For ZnPbSeS (P3m1), the pressure is sought at which the density amounts to 6.005 g/cm³, with a tolerance of 0.040 g/cm³. Calculations with PET-OMat-S in UPET 0.3.1 serve to find it. The settings open to calculation are restricted to 0, 2, 4 and 6 GPa.

The starting point is 0 GPa, for which 5.473 g/cm³ is found. Because the current result is too low and pressure raises the density, the search proceeds to 4 GPa. The value found there is 5.994 g/cm³. This value lies within the tolerance of the target, so the search is concluded after two runs.